Search over 14 crystals that contain indium for a Young's modulus of 225.4 GPa, to within 9.0 GPa. Calculations: PBEsol in VASP 6.6.1, one crystal at a time.

Earlier calculations already give the formation energy of every candidate. Listed below.

| candidate | structure | formation energy (eV/atom) |
|---|---|---|
| AlInCu2Te4 | I-4 | -0.257 |
| NaSrIn3P4 | P-43m | -0.257 |
| GaInN2 | Pmc2_1 | -0.299 |
| InBAs2 | P-4m2 | 0.199 |
| In2CuAsS2 | I-4m2 | -0.370 |
| Sc2AlIn3N6 | C2/m | -0.765 |
| In2Ag2Te3Se | C2 | -0.252 |
| InPO4 | I4_1/amd | -2.075 |
| Y3InN4 | R-3m | -1.387 |
| InAs | Immm | -0.064 |
| AlGaInN3 | P2_1 | -0.716 |
| Al2InP2N | Imm2 | -0.534 |
| Al2GaIn2P5 | Cm | -0.378 |
| CuInS2 | R-3m | -0.365 |

Guide for the search: among crystals that contain indium, the formation energy and the Young's modulus have mostly moved in opposite directions in earlier results, a higher formation energy going with a lower Young's modulus. Began with InAs and got 73.0 GPa. Going to a lower formation energy because the value is too low: Y3InN4, formation energy -1.387 eV/atom, result 258.5 GPa. Too high, so next a crystal with a higher formation energy: Sc2AlIn3N6 (formation energy -0.765 eV/atom), which gives 289.3 GPa. The result for Sc2AlIn3N6 runs counter to the rule and away from the target, which shows the formation energy is not all that matters. The search goes on. Since the last result is too high, tried CuInS2 (a higher formation energy, -0.365 eV/atom) and got 35.5 GPa. From a linear estimate the target should lie at a formation energy of about -0.664 eV/atom. The nearest candidate still untried is AlGaInN3, at -0.716 eV/atom, which gives 230.9 GPa. This crystal meets the target of 225.4 GPa. Search ended after five runs.